# Matching a target maximum zone-centre phonon frequency without LO shift within a set of crystals of space group Pmm2

This search asks which of 8 crystals of space group Pmm2 reaches a maximum zone-centre phonon frequency without LO shift of 751.02 cm⁻¹, within 20.00 cm⁻¹. The maximum zone-centre phonon frequency without LO shift is computed for a single candidate at each step, with r2SCAN in the unnamed plane-wave code.

The table below lists the mean nearest-neighbour distance for every candidate, taken from earlier calculations.

```json
[
  {"candidate": "Cd4SeS3", "mean nearest-neighbour distance (Å)": 2.5582},
  {"candidate": "Zn4SeS3", "mean nearest-neighbour distance (Å)": 2.3474},
  {"candidate": "Al3InN4", "mean nearest-neighbour distance (Å)": 1.9209},
  {"candidate": "Sr2TaBiO6", "mean nearest-neighbour distance (Å)": 2.0899},
  {"candidate": "TaVN2", "mean nearest-neighbour distance (Å)": 2.1375},
  {"candidate": "Hg4SeS3", "mean nearest-neighbour distance (Å)": 2.5788},
  {"candidate": "Al6Sb5P", "mean nearest-neighbour distance (Å)": 2.5743},
  {"candidate": "SrTi2PbO6", "mean nearest-neighbour distance (Å)": 2.0177}
]
```

Among crystals of space group Pmm2, a larger mean nearest-neighbour distance has mostly gone with a lower maximum zone-centre phonon frequency without LO shift in earlier results, which helps us decide what to try.

For Zn4SeS3, the first candidate, we obtain 328.84 cm⁻¹. That is too low, so the next candidate should have a smaller mean nearest-neighbour distance: Al3InN4, with 1.9209 Å. It gives 755.43 cm⁻¹. That meets the target of 751.02 cm⁻¹, and this crystal is the one we were after.